Screening films that contain nitrogen for a target ionisation energy

The aim is to identify which of 12 films that contain nitrogen has an ionisation energy of 6.623 eV, within 0.090 eV. The ionisation energy is calculated for one candidate at a time, using PBEsol in VASP.

The table below lists the previously calculated mean nearest-neighbour distance for each of the candidates.

| candidate | crystal structure | film | mean nearest-neighbour distance (Å) |
|---|---|---|---|
| Al2In2AsN3(010) | Cm | 8.8 Å | 2.001 |
| Sc2AlGa3N6(10-10) | P31m | 14.8 Å | 1.928 |
| Sc4AlN5(110) | I4/mmm | 4.4 Å | 2.066 |
| TaNO(001) | C2/m | 6.4 Å | 1.931 |
| Cu2IN(100) | C2 | 4.7 Å | 1.925 |
| Ge2N2O(010) | Cc | 10.8 Å | 1.797 |
| YScInN3(110) | I4mm | 9.4 Å | 2.238 |
| ScAlN2(010) | Cm | 5.1 Å | 1.896 |
| AlGaAsN(11-20) | R3m | 7.1 Å | 2.010 |
| GaAl3N4(11-20) | P3m1 | 6.3 Å | 1.833 |
| ZnSiN2(11-20) | R-3m | 8.5 Å | 1.844 |
| Al2PN(11-20) | P3m1 | 6.9 Å | 1.964 |

Among films that contain nitrogen, a larger mean nearest-neighbour distance has mostly been found together with a lower ionisation energy in earlier results, and the search is directed accordingly. The search begins with Cu2IN(100). Its ionisation energy is calculated to be 5.381 eV. Being below the target, this result points to a crystal with a smaller mean nearest-neighbour distance. Ge2N2O(010), whose mean nearest-neighbour distance is 1.797 Å, gives 6.659 eV. With this result the search is complete after two runs. The crystal matches 6.623 eV within the tolerance.